Finding the biaxial strain in the (001) plane that gives Zr2HfTi2N5 (C2/m) a chosen density

This section determines the biaxial strain in the (001) plane that brings the density of Zr2HfTi2N5 (C2/m) to 7.638 g/cm³ within 0.020 g/cm³. The calculations use PBE in VASP. Our calculations admit no settings other than -1, 0, +1 and +2 %.

We begin at 0 % and obtain 7.858 g/cm³. The value so far is too high. Since stretching a crystal usually lowers its density, the next run moves to +1 %, which gives 7.752 g/cm³.

A straight line through the two latest runs meets the target near +2.1 %. The closest setting on offer is +2 %. It returns 7.646 g/cm³. The value falls within the tolerance, which concludes the search.